The aim is to find the biaxial strain in the (0001) plane at which Si5Ge4Sn (R3m) has a strain normal to the plane of −0.869 % to within 0.090 %, using PET-OMAD-S in UPET 0.3.1. We can carry out calculations at -1.6, -0.8, +0.8 and +1.6 %, and at no other settings.

We started at −1.6 %, which gives 0.958 %. The current value is too high. As a crystal that is stretched in a plane usually gets thinner across it, −0.8 % is the sensible next step, and it gives 0.464 %. The last two points, joined by a straight line, meet the target at about +1.36 %. We used +1.6 %, the nearest setting, which gives −0.850 %. Close enough to −0.869 %, so the search is complete.

The runs described above are listed below in the order in which they were carried out.

```
strain (%)	normal strain (%)
-1.6	0.958
-0.8	0.464
1.6	-0.850
```